This page tracks a search: what pressure brings the density of Ga8Se5S3 (P3m1) to 4.87 g/cm³, to within 0.02 g/cm³? The calculations use HSE06+D3 in VASP 6.6.1. We pick the answer from 0, 0.5, 1 and 2 GPa, because those are the only settings we can run.

Starting at 0 GPa, we obtain 4.54 g/cm³. With the value too low, we turn to 0.5 GPa, because pressure raises the density. This run gives 4.65 g/cm³.

The last step goes the right way but not far enough, so we continue to 2 GPa. It gives 4.88 g/cm³. With this result inside the tolerance, the search is complete.